Find the strain along [110] under uniaxial stress at which YInN2 (P4/mmm) has a uniaxial stress of 2.133 GPa, within 0.500 GPa. The runs use PET-MAD-S 1.6 in UPET. Runs are possible only at -2, -1, +1 and +2 %.

A first run at -2 % yields -5.559 GPa. With the value too low and given that more stretching needs more tensile stress, the search moves to +1 %. Result: 2.361 GPa. This matches 2.133 GPa within the tolerance, which ends the search.